For Al4GaInSb6 (P3m1), the minimum direct gap depends on the biaxial strain in the (0001) plane. The search seeks a minimum direct gap of 0.384 eV, within 0.008 eV. The calculations use GPAW with r2SCAN+D3(BJ). The calculations used structures relaxed beforehand with PBE. Calculations are available only at -0.8, 0, +0.8 and +1.6 %.

The first run, at 0 %, gives 0.493 eV. This is too high. One run does not show which way to go. A second run is made at -0.8 %. It gives 0.548 eV. A straight line through the last two runs reaches the target at about +1.59 %. The nearest available setting is +1.6 %. It gives 0.379 eV. This is close enough to the target. The search took three runs in all.